This page tracks a search for the thickness of a hydrogen-capped film with (110) faces that brings the ionisation energy of Si (diamond) to 4.73 eV within 0.01 eV, with each run done in GPAW at the PBE level. The calculations can only be carried out at 5.8, 9.7, 13.6 and 17.4 Å, so the answer has to come from among these settings.

A first run at 5.8 Å comes out at 4.89 eV. The first run used the setting at the very end of the range, and its result came out too high. That leaves only the settings on one side of it, so the next run used 13.6 Å, which gave 4.67 eV.

The target now lies between the results at 5.8 Å and 13.6 Å, so the next run is at 9.7 Å, between the two. It gives 4.73 eV. That is close enough to the target of 4.73 eV, and no further runs are needed.